Finding the strain along [100] under uniaxial stress that gives TaNbP2 (Pmm2) a desired volume per atom

To find out which strain along [100] under uniaxial stress gives TaNbP2 (Pmm2) a volume per atom of 15.38 Å³, within 0.01 Å³, we carry out a series of LDA calculations in VASP. Calculations are available only at the following settings: -1, -0.5, 0, +0.5 and +1 %.

A first calculation at 0 % yields 15.42 Å³. The value so far is too high. Since stretching a crystal usually gives it more volume, the next setting to try is -0.5 %, which gives 15.39 Å³. With that, the target is met within the tolerance, and the search ends.